**Search for the pressure that gives Co (hcp) the wanted density**

The aim is to find the pressure at which Co (hcp) has a density of 9.32 g/cm³ (within 0.02 g/cm³), using PBE calculations carried out with the unnamed code. Only the settings -2, -1, 0, 0.3, 0.7, 1.5, 3, 5, 7.5 and 10 GPa were accessible in the calculations.

The first run, at 0 GPa, gives 9.01 g/cm³. The value obtained so far is too low. Since pressure raises the density, the next run uses 3 GPa, which gives 9.14 g/cm³. A linear estimate from the last two points puts the target near 7.15 GPa, so the next run is at 7.5 GPa, the closest available setting. It yields 9.31 g/cm³. The result meets the target of 9.32 g/cm³ within the tolerance, which ends the search.